**A crystal with a chosen minimum direct gap among films with (010) faces**

The question is which of 9 films with (010) faces has a minimum direct gap of 3.66 eV, to within 0.10 eV. We answer it with PBE+D3 calculations in CP2K, one candidate at a time.

For each candidate, the mean nearest-neighbour distance is known from earlier calculations and appears in the table below.

| candidate | crystal structure | film | mean nearest-neighbour distance (Å) |
|---|---|---|---|
| GaIn2Sb3(010) | Imm2 | 13.5 Å | 2.761 |
| Hg3SeS2(010) | Cm | 12.6 Å | 2.537 |
| In3Sb2As(010) | Imm2 | 6.9 Å | 2.757 |
| CaMgF4(010) | Cmmm | 3.6 Å | 2.107 |
| ZnHg2Te3(010) | Imm2 | 6.9 Å | 2.728 |
| SiGeO4(010) | Pc | 10.2 Å | 1.655 |
| GeSnO4(010) | Cmmm | 13.3 Å | 1.958 |
| SrCO3(010) | Pnma | 10.3 Å | 1.542 |
| Li2AgBr3(010) | C2/m | 6.0 Å | 2.646 |

In earlier results for films with (010) faces, the minimum direct gap is mostly smaller where the mean nearest-neighbour distance is larger. This guides which candidate we examine next.

The search begins with In3Sb2As(010), which yields 0.64 eV.

Being below the target, this points to a crystal with a smaller mean nearest-neighbour distance, and SiGeO4(010), at 1.655 Å, yields 3.37 eV.

This is too low, so we turn to a crystal with a smaller mean nearest-neighbour distance: SrCO3(010), with 1.542 Å, gives 3.62 eV.

This crystal therefore matches the target of 3.66 eV, and the search stops after three runs.